Target: a mean nearest-neighbour distance of 2.135 Å, within 0.001 Å, for NbVN2 (Pmm2). Setting varied: biaxial strain in the (001) plane. Method: PBEsol in VASP. Calculations are available only at 0, +0.75, +1.5 and +2.25 %.

Run one, at 0 %: 2.114 Å. The current value is too low, and stretching a crystal usually moves its atoms apart. This points to +0.75 % as the next setting. It gives 2.122 Å. A straight line through the two latest results meets the target near +1.97 %, so the next run uses +2.25 % and gives 2.135 Å. The result lies close enough to 2.135 Å, within the tolerance, and the search is complete.